A worked search: work function across films that contain oxygen

In this example we search 12 films that contain oxygen for one with a work function of 3.898 eV, within 0.100 eV. Each candidate's work function is calculated in turn with PBEsol in Quantum ESPRESSO 7.5. Earlier calculations provide the following values of the mean nearest-neighbour distance for the candidates.

```
candidate	crystal structure	film	mean nearest-neighbour distance (Å)
Ba2PdO3(001)	Immm	19.8 Å	2.24
LiCoO2(11-20)	R-3m	5.6 Å	1.87
TiO(010)	C2/m	8.3 Å	2.00
IrWO4(100)	P-42_1m	4.6 Å	1.88
NiO(001)	rock salt	4.1 Å	2.05
VO2(001)	P4_2/mnm	5.6 Å	1.77
VGeO4(100)	Cmmm	6.3 Å	1.81
TaWO4(010)	Cmmm	7.0 Å	1.96
TiNiO3(0001)	R-3	13.6 Å	1.88
RuWO4(010)	Cmmm	6.8 Å	1.94
Ba2LiOsO6(110)	Fm-3m	5.7 Å	2.03
MoO2(001)	Fd-3m	4.1 Å	1.94
```

For films that contain oxygen, earlier results suggest that the work function is mostly smaller where the mean nearest-neighbour distance is larger. This is our guide in choosing the next candidate. The search starts with VO2(001), for which we obtain 4.832 eV. The result is above the target, so the next candidate should have a larger mean nearest-neighbour distance. We choose IrWO4(100), with 1.88 Å, and get 5.308 eV. This time the rule of thumb fails: IrWO4(100) is further from the target than before. So mean nearest-neighbour distance is not all that counts, and we keep going. Since the value is too high, we look for a larger mean nearest-neighbour distance. Ba2LiOsO6(110) has 2.03 Å, and its result is 3.938 eV. That falls within the tolerance, so the search among the crystals is complete.